Among 11 crystals of space group P3m1, the aim was to find one with a band gap of 0.40 eV within 0.07 eV. The band gap was calculated for one candidate at a time with PBEsol+SOC in VASP 6.6.1. Prior to these calculations, the structures were relaxed with PBEsol.

The table below lists the mean atomic mass, known in advance for each candidate.

| candidate | mean atomic mass (u) |
|---|---|
| MnHgSeS | 92 |
| YAlN2 | 36 |
| TiGeSnC | 63 |
| Si3PbC4 | 42 |
| TaGeSnC | 96 |
| Mg3HgSeS3 | 56 |
| Si3GeC4 | 26 |
| BaAlGeH | 59 |
| Si2Sn3C3 | 56 |
| Si2Sn3Pb3 | 129 |
| Si3SnC4 | 31 |

Earlier results for crystals of space group P3m1 had shown a tendency for those with a higher mean atomic mass to have a smaller band gap, and the search made use of this. The initial candidate, TaGeSnC, gave a band gap of 0.00 eV. The value was below the target. A crystal with a lower mean atomic mass, TiGeSnC at 63 u, was calculated next and yielded 0.00 eV. Since the value fell short of the target, the next candidate had a lower mean atomic mass. This was Si3PbC4 (42 u), which gave 0.36 eV. This crystal was therefore the one sought, and the search ended.